The aim here is to find the strain along [0001] under uniaxial stress at which the volume per atom of CsNiCl3 (P6_3/mmc) reaches 25.24 Å³, within 0.03 Å³. Calculations with PBEsol in Quantum ESPRESSO provide the answer. Because runs can only be performed at -1.2, 0, +1.2 and +2.4 %, the question comes down to choosing among these settings.

A first calculation at 0 % yields 25.42 Å³. It is known that stretching a crystal usually gives it more volume. Since the value found so far is too high, the search shifts accordingly to -1.2 %, where the result is 25.23 Å³. The result sits close enough to the target to count as a hit, and the search finishes after two runs.